The aim is to find the biaxial strain in the (001) plane at which NbMoN2 (Cm) has a density of 8.96 g/cm³, to within 0.02 g/cm³. Runs are made with PBEsol in Quantum ESPRESSO. The calculations are limited to -2, -1, 0, +1 and +2 %, and no other settings are possible.

We start at 0 % and obtain 8.85 g/cm³. Current value: too low. Because stretching a crystal usually lowers its density, the search moves toward -2 %. Result: 9.08 g/cm³. The linear estimate from the last two runs is about -1.0 %. The nearest setting that can be used is -1 %. It gives 8.97 g/cm³. Since this lies within the tolerance, the setting is accepted and the search ends.